Which biaxial strain in the (001) plane brings the strain normal to the plane of Co5NiPd (Cm) to a set value

At which biaxial strain in the (001) plane does Co5NiPd (Cm) have a strain normal to the plane of 1.24 %, within 0.20 %? To find out, we run PBE calculations in VASP at several settings. Here the available settings are -2, -1, +1 and +2 %, and results exist for no others.

The first run, at +1 %, gives -1.10 %.
We know that a crystal that is stretched in a plane usually gets thinner across it. With the value so far too low, this tells us to continue with -2 %, and that run yields 2.30 %.
Drawing a straight line through the last two results, we expect the target near -1.1 %. We therefore run at -1 %, the closest available setting, and obtain 1.13 %.
With this result inside the tolerance, the search is finished.

The table below lists every run described above, in the order in which it was carried out.

```
strain (%),normal strain (%)
1,-1.10
-2,2.30
-1,1.13
```